## Finding the share of Si replaced by Bi that gives Si (Pm-3m) the lattice parameter a we want

Here we're looking for the share of Si replaced by Bi that gives Si (Pm-3m) a lattice parameter a of 3.192 Å, within 0.010 Å. The calculations are done with PBEsol in VASP. We can only run it at 0, 25, 62.5, 87.5 and 100 %, so those are the settings to pick from.

First try: 62.5 %, which gives 3.004 Å. The value is below the target, but one run doesn't tell us which way to move. At 0 % we get 2.512 Å. From a straight line through the last two runs, the target should be around 86 %. We run at 87.5 %, the nearest available setting, and get 3.161 Å. The last step helped but fell short. Going on to 100 %, we get 3.220 Å. At this point there's nothing left to try: 87.5 % and 100 % are neighbours, 3.192 Å lies between their results, and both are outside the tolerance. The nearer one is 100 %, giving 3.220 Å. A linear estimate places the target at about 94 %.